### Finding the biaxial strain in the (0001) plane that gives ScInN2 (P3m1) a chosen phonon-limited electron mobility at 300 K normal to the strained plane

Which biaxial strain in the (0001) plane gives ScInN2 (P3m1) a phonon-limited electron mobility at 300 K normal to the strained plane of 424.3 cm²/(V s) within 5.0 cm²/(V s)? Runs with PBEsol in Quantum ESPRESSO answer this. The mobility also draws on other calculations: HSE06 bands from VASP, and GGA electron–phonon couplings from Quantum ESPRESSO. Runs are possible only at -3, -2, -1 and 0 %.

First run at 0 % gives 343.5 cm²/(V s).

Since the first run, at an extreme setting, fell short, the remaining candidates all lie on one side. -2 % gives 423.8 cm²/(V s). The search is complete after two runs, as this result lies within tolerance.